At which strain along [100] under uniaxial stress does the band gap of GeSn3O8 (C2/m) reach 0.699 eV, within 0.010 eV? We answer this with PBE calculations in GPAW 26.7.0. Only the settings -4.5, -3, -1.5 and 0 % can be computed, and the search is restricted to them.

A first run at -3 % yields 0.771 eV. Too high, but a single run does not tell us the direction. At -4.5 % the result is 0.853 eV.

Drawing a straight line through the last two points gives about -1.7 %. The nearest setting we can use, -1.5 %, yields 0.693 eV. With this, the target is met and the search is complete.

Every run described above appears in the following table, in order of execution.

```
strain (%)  band gap (eV)
-3                  0.771
-4.5                0.853
-1.5                0.693
```